### Finding the pressure at which H3C4S2NO (P-1) reaches a set band gap

This search looks for the pressure that gives H3C4S2NO (P-1) a band gap of 1.705 eV, within 0.030 eV. All runs use HSE06+D3 in VASP 6.6.1. The available settings are 0, 2, 4 and 6 GPa. No others can be run.

First setting 6 GPa. The value comes out as 1.302 eV.

An extreme setting was used for the first run. The value it gave was too low. The search can only move one way from there. 2 GPa came next. It gave 1.691 eV. This is close enough. The search is complete after two runs.